**SrCu2O3 (Cmmm): setting the density by pressure**

The aim is to find the pressure at which the density of SrCu2O3 (Cmmm) reaches 5.86 g/cm³, to within 0.01 g/cm³. Calculations with PBEsol in the unnamed code are used for this. The available settings are limited to 0, 1.5, 3 and 4.5 GPa.

At 1.5 GPa, the first result is 5.68 g/cm³.

So far the value is too low. It is known that pressure raises the density. Accordingly, 4.5 GPa is tried next and gives 5.86 g/cm³.

This is within the tolerance, so the search ends.